The shear strain between [100] and [010] at which Mg2SiGeN4 (Pc) reaches the target minimum direct gap

This search looks for the shear strain between [100] and [010] at which the minimum direct gap of Mg2SiGeN4 (Pc) equals 4.244 eV, with a tolerance of 0.004 eV. The calculations are done with r2SCAN in VASP. Results can be obtained at 0, +1.5, +3 and +4.5 %, but not at intermediate settings.

The search begins at 0 %, which gives 4.288 eV. A value too high at the extreme setting leaves settings on one side only. Of these, +1.5 % comes next. Its result is 4.276 eV. A straight line through the last two runs reaches the target at about +5.5 %. The nearest available setting is +4.5 %, which gives 4.203 eV. The last two runs, joined by a straight line, meet the target near +2.8 %. Of the available settings, +3 % is closest. It gives 4.244 eV. The target was 4.244 eV. This result is within the tolerance, so no further run is needed.